The goal is a shear modulus of 98.22 GPa, within 3.00 GPa, and the candidates are 10 crystals that contain silicon. Calculations with PBE in CP2K are done for one candidate at a time. Previous calculations provide the mean nearest-neighbour distance for all candidates, summarised here.

```json
[
  {"candidate": "SiGe", "structure": "Cm", "mean nearest-neighbour distance (Å)": 2.40},
  {"candidate": "YNi2Si2", "structure": "I4/mmm", "mean nearest-neighbour distance (Å)": 2.46},
  {"candidate": "SiGe7", "structure": "P-43m", "mean nearest-neighbour distance (Å)": 2.46},
  {"candidate": "SiGe9", "structure": "R3m", "mean nearest-neighbour distance (Å)": 2.48},
  {"candidate": "HfSiGeSnO8", "structure": "Cmm2", "mean nearest-neighbour distance (Å)": 1.89},
  {"candidate": "Ti3NbSi2Ge2", "structure": "Pmmm", "mean nearest-neighbour distance (Å)": 2.62},
  {"candidate": "CoPd2Si6", "structure": "I4/mmm", "mean nearest-neighbour distance (Å)": 2.42},
  {"candidate": "SiPbC2", "structure": "I-42d", "mean nearest-neighbour distance (Å)": 2.01},
  {"candidate": "TiVSi2", "structure": "Pmmm", "mean nearest-neighbour distance (Å)": 2.56},
  {"candidate": "BaHfFe2Si2", "structure": "P4mm", "mean nearest-neighbour distance (Å)": 2.53}
]
```

Among crystals that contain silicon, a larger mean nearest-neighbour distance has mostly gone together with a lower shear modulus in earlier results, and the search uses this to choose the next candidate.

The search begins with HfSiGeSnO8. Its shear modulus is 112.67 GPa. That is too high. A candidate with a larger mean nearest-neighbour distance is needed, so SiGe (2.40 Å) comes next and gives 55.81 GPa. A linear estimate puts the target at a mean nearest-neighbour distance of about 2.02 Å. Of the remaining crystals, SiPbC2 comes closest with 2.01 Å, and its calculation gives 111.21 GPa. Summary of the search: no match was found. The mean nearest-neighbour distance of the wanted crystal is expected to lie between 2.01 Å and 2.40 Å, based on the values obtained so far and the selection rule. The untried candidates all fall outside this range. The closest computed value is 111.21 GPa, for SiPbC2.